To find a density of 4.84 g/cm³ within 0.10 g/cm³ among 13 crystals of space group R3m, candidates are calculated one at a time with PET-OMAD-S+D3(BJ) in UPET 0.3.1. Each candidate's mean atomic mass, already known, is listed in the table.

```
candidate,mean atomic mass (u)
In2SeS,85
AlGaIn2Sb4,102
BiSb3S6,77
MgZn4S5,45
Al3Ga2As3P2,51
InAs3Se3S3,67
BiSbS3,85
MoSe2,85
Zn4CdS5,53
In2AsP,84
In5SbAs4,100
Zn5TeS4,58
WPBr,98
```

Previous results for crystals of space group R3m link a higher mean atomic mass mostly to a higher density, and the choice is based on this. The search begins with In5SbAs4, with a density of 5.80 g/cm³. Since the result is too high, we turn to a lower mean atomic mass and take BiSbS3 (85 u). It gives 6.12 g/cm³. The result for BiSbS3 moved away from the target, against the rule of thumb, so the mean atomic mass is not all that counts. The search continues. A lower mean atomic mass should lower the result, so Zn5TeS4 (58 u) is calculated next, giving 4.79 g/cm³. It is thus the crystal sought, identified after three runs.